We set out to find which of 14 crystals that contain lead has a minimum direct gap of 3.449 eV, within 0.100 eV, calculating the minimum direct gap with HSEsol in VASP 6.6.1 for one candidate at a time. We took the crystal structures as relaxed earlier with PBEsol. Below, each candidate appears with its mean atomic mass, which was available from the outset.

| candidate | structure | mean atomic mass (u) |
|---|---|---|
| ZrTiPb2O6 | Pmm2 | 65 |
| SnPb5Se3S3 | Cm | 124 |
| ZrTiPb2O6 | P4/mmm | 65 |
| Ta2Pb2O7 | Fd-3m | 81 |
| HgPb3S4 | R-3m | 119 |
| SrCe2PbO6 | R3 | 67 |
| SnPb4Se5 | I4/mmm | 134 |
| HfTiPb2O6 | Amm2 | 74 |
| Pb2TeS | Pm | 144 |
| Pb3Te2Se | P-3m1 | 159 |
| SrTi2PbO6 | P4mm | 49 |
| PbClF | P4/nmm | 87 |
| MgPbSeS | P3m1 | 86 |
| TiSnPb2O6 | Pmm2 | 68 |

For crystals that contain lead, previous results indicate that the minimum direct gap tends to be smaller where the mean atomic mass is higher, and the choice of the next candidate followed this trend.

A first calculation, for Pb3Te2Se, yielded a minimum direct gap of 0.897 eV. With the value below the target, we moved to PbClF, whose mean atomic mass of 87 u is lower, and found 4.464 eV. A straight line through the last two results puts the target at a mean atomic mass of about 107 u. Of the remaining candidates, HgPb3S4 comes nearest with 119 u, and it gave 0.943 eV. No crystal matching the target of 3.449 eV was found. According to the rule that steered the search and the values computed so far, the wanted crystal would have a mean atomic mass somewhere between 87 u and 119 u, and the untried candidates all lie outside this window. The result closest to it was PbClF's, at 4.464 eV, after three runs in all.